For ZrMoS4 (P-6m2), the volume per atom is to be brought to 18.470 Å³, within 0.040 Å³, by varying the biaxial strain in the (0001) plane. Calculations with LDA in GPAW supply the values. The accessible settings are limited to -2.4, -1.6, -0.8 and 0 %.

The first run, at 0 %, gives 18.725 Å³.
The value so far is too high. Since stretching a crystal usually gives it more volume, the next setting is -1.6 %. It gives 18.241 Å³.
A linear estimate from the last two results puts the target near -0.84 %. The closest setting available, -0.8 %, gives 18.481 Å³.
The target was 18.470 Å³. This result is within the tolerance, so no further run is needed.